Screening of crystals that contain aluminium with respect to formation energy

Which of 12 crystals that contain aluminium has a formation energy of -0.3646 eV/atom, within 0.0700 eV/atom, was determined by calculating the formation energy of the candidates one by one with r2SCAN in VASP.

Below, the mean nearest-neighbour distance known from earlier calculations is tabulated for each of the candidates.

```
candidate          mean nearest-neighbour distance (Å)
ZnAlPS (R3m)                                     2.317
Al3Ir5 (Cmmm)                                    2.593
VAlO4 (Cmmm)                                     1.864
AlAuSe2 (P-3m1)                                  2.659
AlTlCl4 (I4/mcm)                                 2.508
Al4TeSeS2 (Fmm2)                                 2.489
Y2AlGaN4 (P3m1)                                  2.025
Al6O (R-3m)                                      2.120
Al2CoRu (P4/mmm)                                 2.509
K2Al2TeSO2 (Pmm2)                                2.198
Ta2Al5Ru (P4/mmm)                                2.712
AlGaIn2O6 (Cm)                                   1.936
```

Earlier results for crystals that contain aluminium show that those with a larger mean nearest-neighbour distance mostly have a higher formation energy. This trend was used to guide the choice of candidates.

The first candidate was ZnAlPS, for which a formation energy of -0.8751 eV/atom was obtained.

A crystal with a larger mean nearest-neighbour distance was required, since the result was too low. For AlTlCl4, with 2.508 Å, the calculation yielded -1.4877 eV/atom.

The result for AlTlCl4 moved away from the target, contrary to the rule of thumb, which indicates that the mean nearest-neighbour distance is not the only factor. The search was nevertheless continued. Since the value fell short of the target, Ta2Al5Ru, with a larger mean nearest-neighbour distance of 2.712 Å, was calculated next, yielding -0.2617 eV/atom.

A straight line through the last two results put the target at a mean nearest-neighbour distance of about 2.695 Å. Of the candidates left, AlAuSe2 came nearest, at 2.659 Å, and gave -0.3363 eV/atom.

Since this result lies within the tolerance, the search was concluded with this crystal.